We search for the number of layers that brings the ionisation energy of GaTe (P6_3/mmc) to 4.70 eV within 0.04 eV, using PBE+D3(BJ) in GPAW. The setup permits calculations at 1, 2, 3 and 4 layers and at no other settings.

The first run, at 2 layers, gives 4.89 eV.

Too high. Since one point does not fix the direction, a second run at 3 layers follows and yields 4.71 eV. This is close enough to 4.70 eV to meet the tolerance, so no further runs follow.